The search covers 10 crystals that contain lithium and stops at one whose maximum zone-centre phonon frequency without LO shift is 731.5 cm⁻¹, within 20.0 cm⁻¹. Calculations use MACE-MPA-0 in MACE 0.3.16, one candidate per run. The following table lists the bulk modulus for each candidate, taken from earlier calculations.

```
candidate,bulk modulus (GPa)
Li4ZnIn2Co (R3m),46.32
LiInO2 (P-6m2),118.00
LiHf2BiO6 (Fm-3m),171.95
Li4Co3MoP4 (Amm2),64.99
LiInS2 (R3m),46.48
Li2VBiO6 (P4/m),117.67
Ca3Li3CdPb (R-3m),22.07
LiNi3Cu3Ge (Amm2),126.20
NaLiMn2O4 (P2/m),104.16
Li4GaAu2Pb (R3m),48.58
```

Earlier results for crystals that contain lithium show that those with a higher bulk modulus mostly have a higher maximum zone-centre phonon frequency without LO shift. The search uses this to choose the next candidate. The search starts with Li4ZnIn2Co, which gives 369.9 cm⁻¹. Since the value is below the target, a crystal with a higher bulk modulus is chosen next. This is LiNi3Cu3Ge, at 126.20 GPa, and it gives 416.8 cm⁻¹. To raise the result, the search moves to a higher bulk modulus, choosing LiHf2BiO6 (171.95 GPa). Its result is 875.5 cm⁻¹. The search ends without a match. Based on the results so far and the rule that guided the search, the wanted crystal should have a bulk modulus between 126.20 GPa and 171.95 GPa, but none of the untried candidates falls in this range. The closest result came from LiHf2BiO6, with 875.5 cm⁻¹.